## Finding the pressure that gives KInPd (half-Heusler) a chosen Fermi velocity

Our task is to find the pressure at which KInPd (half-Heusler) has a Fermi velocity of 5.07 ×10⁵ m/s, within 0.02 ×10⁵ m/s. Calculations with PBE, run in GPAW, will answer it. The choice is restricted to 0, 1.5, 3 and 4.5 GPa, since these are the only settings at which a run can be made.

Our first calculation is made at 4.5 GPa. It gives 5.33 ×10⁵ m/s. Starting at an end of the range gave a value that was too high. That leaves a single direction to search in, and the next choice is 1.5 GPa. It yields 5.06 ×10⁵ m/s. The search is finished, since this value is close enough to 5.07 ×10⁵ m/s. It took two runs.